The aim is a volume per atom of 18.03 Å³ for Au5Sn (R32), within 0.04 Å³. The biaxial strain in the (0001) plane required is searched for with r2SCAN in the unnamed plane-wave code. Calculations are available for -3, -1.5, 0, +1.5 and +3 % only.

The search is started at +3 %, which gives 18.79 Å³. The result is too high, and stretching a crystal usually gives it more volume. The next setting is therefore +1.5 %, for which 18.61 Å³ is obtained.

Linear estimation from the last two results gives about -3.3 %. At -3 %, the nearest setting available, 18.02 Å³ is obtained. This is within the tolerance, and the search is ended.

For reference, the runs are collected below in chronological order.

```
strain (%)	volume per atom (Å³)
3	18.79
1.5	18.61
-3	18.02
```